## Films with (100) faces that contain silicon screened for a given density of states near the Fermi level

Among 9 films with (100) faces that contain silicon, one with a density of states near the Fermi level of 0.90 states/eV per atom, within 0.02 states/eV per atom, was sought. Each candidate was calculated in turn with WC in SIESTA.

Values of the mean nearest-neighbour distance from earlier calculations are given below for all candidates.

```
candidate         crystal structure                     film  mean nearest-neighbour distance (Å)
TiSi(100)                      Cmmm                    5.5 Å                               2.6441
Nb3Si3GeAs2(100)                  –  10 Å, Ge at the surface                               2.5768
NbSiAs(100)                       –  10 Å, As at the surface                               2.5785
ZrCuSiP(100)                 P4/nmm                    3.6 Å                               2.3908
Nb3Si3SnAs2(100)                  –  10 Å, Sn at the surface                               2.5937
Nb3GaSi3As2(100)                  –  10 Å, Ga at the surface                               2.5816
NiPtSi2(100)                 Pmn2_1                   10.6 Å                               2.3183
PdPtSiGe(100)                Pmn2_1                    7.2 Å                               2.4200
NiSi2P3(100)                   Imm2                    5.2 Å                               2.2243
```

The candidates were ordered using earlier results for films with (100) faces that contain silicon: in those, a larger mean nearest-neighbour distance mostly meant a higher density of states near the Fermi level.

For Nb3Si3GeAs2(100), the first candidate, the density of states near the Fermi level came out as 0.54 states/eV per atom.

The value was below the target. A larger mean nearest-neighbour distance was needed, and TiSi(100), at 2.6441 Å, gave 0.90 states/eV per atom.

This was the crystal that was sought, and the search stopped after two runs.